# Which pressure yields the wanted density for Na2Te (antifluorite)

Task: find the pressure at which the density of Na2Te (antifluorite) reaches 2.86 g/cm³, within 0.06 g/cm³. Calculations with PBEsol in the unnamed plane-wave code answer this. The available settings are -2, -1, 0, 0.3, 0.7, 1.5, 3, 5, 7.5 and 10 GPa, and nothing in between can be run.

Run one: 7.5 GPa, giving 3.80 g/cm³. Current value: too high. It is known that pressure raises the density. Accordingly, 5 GPa comes next and gives 3.60 g/cm³.

Drawing a straight line through the last two results puts the target at about -4.25 GPa. The run at -2 GPa, the nearest setting, gives 2.66 g/cm³. By a linear estimate, the target lies near -0.51 GPa. The next run uses the nearest setting, -1 GPa, and returns 2.87 g/cm³. That is within the tolerance of the target, so the search ends.

The table gives every run, in order of execution.

```
pressure (GPa)  density (g/cm³)
7.5                        3.80
5                          3.60
-2                         2.66
-1                         2.87
```